Among 10 films with (010) faces, which one reaches an electron affinity of 3.501 eV, to within 0.100 eV? Candidates are calculated one by one with RPBE in GPAW 26.7.0. All structures had first been relaxed using PBE. Earlier calculations provide the band gap for all candidates, listed here.

```
candidate,crystal structure,film,band gap (eV)
Ge2Sn2Te3Se(010),Cm,8.6 Å,0.7
SnSiO4(010),Cmmm,6.5 Å,1.6
SiO2(010),Cc,13.2 Å,1.7
Ga3AsP2(010),Imm2,5.9 Å,0.4
Al5GaAs4P2(010),Cm,6.0 Å,0.4
HfO2(010),P2_1/c,10.4 Å,1.7
Ge3TeSeS(010),Cm,4.0 Å,1.1
ZnSiN2(010),Pna2_1,9.5 Å,2.5
Al2Ga2AsP3(010),Cm,5.9 Å,1.2
ZrHfO4(010),Pmmn,3.6 Å,3.8
```

For films with (010) faces, earlier results suggest that a larger band gap mostly goes with a smaller electron affinity, and the choice of candidates follows this.

1. I start with ZrHfO4(010), which gives 2.324 eV.
2. Since the value is too low, a smaller band gap is needed. ZnSiN2(010) has 2.5 eV and gives 3.475 eV.

With this, the crystal that meets the target of 3.501 eV is found, and the search ends.